Problem: which of 10 crystals of space group R-3m that contain germanium has an elastic constant C11 of 174.4 GPa, to within 5.0 GPa? We calculate the elastic constant C11 with r2SCAN in the unnamed code, one candidate at a time. The mean nearest-neighbour distance of every candidate is already known from previous calculations. The values are collected here:

| candidate | mean nearest-neighbour distance (Å) |
|---|---|
| TiTaGe2 | 2.59 |
| Mn4GeTe5 | 2.94 |
| Pt4GeTe5 | 2.78 |
| SiGe | 2.39 |
| GeSn4Te5 | 3.13 |
| Ge2SeS3 | 2.44 |
| Cu4GeTe5 | 2.75 |
| ZrTaGe2 | 2.65 |
| GePb4Te5 | 3.19 |
| SiGe4 | 2.42 |

In earlier work on crystals of space group R-3m that contain germanium, crystals with a larger mean nearest-neighbour distance mostly had a lower elastic constant C11. We rely on this trend, within crystals of space group R-3m that contain germanium, to pick the next candidate.

Starting with Ge2SeS3, we find an elastic constant C11 of 107.2 GPa. The result is below target, so SiGe, with a smaller mean nearest-neighbour distance of 2.39 Å, is next. It gives 176.0 GPa. This is the crystal that meets the target of 174.4 GPa, so the search is complete.